The task is to find which of 12 molybdenum vacancies comes to a defect formation energy of 7.150 eV, allowing 0.050 eV. The candidates are calculated with r2SCAN+D3(BJ) in VASP, one at a time.

The table below lists the outward shift of the neighbours of each candidate, taken from earlier calculations.

| candidate | crystal structure | defect | mean outward shift of neighbours (Å) |
|---|---|---|---|
| W2Mo2SeS7 | P3m1 | Mo vacancy (site 1 of 2), cell of 35 atoms | 0.066 |
| Mo2Se3S | Imm2 | Mo vacancy (next to 2 S and 4 Se), cell of 23 atoms | -0.048 |
| WMoSeS3 | P3m1 | Mo vacancy (next to 6 S), cell of 35 atoms | 0.082 |
| Mo4SeS7 | P3m1 | Mo vacancy (site 4 of 4), cell of 35 atoms | 0.071 |
| Mo3SnS8 | P-6m2 | Mo vacancy (site 2 of 2), cell of 35 atoms | 0.057 |
| ReMo3S8 | Pmm2 | Mo vacancy (site 3 of 3), cell of 23 atoms | -0.002 |
| WMo3Se2S6 | Cm | Mo vacancy (site 1 of 3), cell of 23 atoms | 0.026 |
| NbMo3Se8 | Pmm2 | Mo vacancy (site 3 of 3), cell of 23 atoms | 0.001 |
| NbWMo2S8 | Pmm2 | Mo vacancy (site 1 of 2), cell of 23 atoms | 0.042 |
| WMo3Se4S4 | P3m1 | Mo vacancy (site 3 of 3), cell of 35 atoms | 0.039 |
| Ta2Mo2Se7S | P3m1 | Mo vacancy (site 1 of 2), cell of 35 atoms | 0.060 |
| MoSeS | P-3m1 | Mo vacancy (next to 6 Se), cell of 35 atoms | -0.027 |

Previous results for molybdenum vacancies indicate that the defect formation energy is mostly higher where the outward shift of the neighbours is larger. This relation guided the search.

1. The first candidate is the Mo vacancy in WMo3Se2S6, and its defect formation energy comes out as 6.049 eV.
2. This is too low, so the next candidate has a larger outward shift of the neighbours: the Mo vacancy in WMoSeS3, with 0.082 Å. It gives 7.101 eV.

This is within the tolerance of the target, so this crystal is the one that was looked for.